### Which of the crystals that contain manganese has the wanted density

Task: among 12 crystals that contain manganese, identify one whose density is 9.994 g/cm³ to within 0.200 g/cm³. The density is obtained with MACE-MPA-0 calculations in MACE 0.3.16, one crystal at a time. The mean atomic mass, already known for each candidate, is listed below.

| candidate | mean atomic mass (u) |
|---|---|
| HfMn3Fe3SiGe5 (P2) | 69.39 |
| MnFe (WC type) | 55.39 |
| MnCo3 (P-6m2) | 57.93 |
| MnFeCo9Pt (P3m1) | 69.69 |
| Mn3Fe3GeSn (P-6m2) | 65.46 |
| MnFe3 (P4/mmm) | 55.62 |
| VMnB2 (Amm2) | 31.88 |
| MnCoP (P-62m) | 48.28 |
| MnSb4 (C2/m) | 108.40 |
| Na3MnPCO7 (P2_1/m) | 21.45 |
| Mn2PtRuSb2 (Pmn2_1) | 108.26 |
| Mn2Fe2CoNiPt2 (Pc) | 91.17 |

We are guided by earlier results for crystals that contain manganese: where the mean atomic mass is higher, the density is mostly higher as well.

The calculation for VMnB2, taken first, gives 6.173 g/cm³. Too low, so HfMn3Fe3SiGe5 is tried next, with its higher mean atomic mass of 69.39 u. Result: 8.379 g/cm³. A straight line through the last two results puts the target at a mean atomic mass of about 96.85 u. Of those left, Mn2Fe2CoNiPt2 is nearest (91.17 u) and gives 11.643 g/cm³. Too high. We therefore take MnFeCo9Pt, whose mean atomic mass is lower (69.69 u), and obtain 9.924 g/cm³. That is close enough to the target, so this crystal is the answer.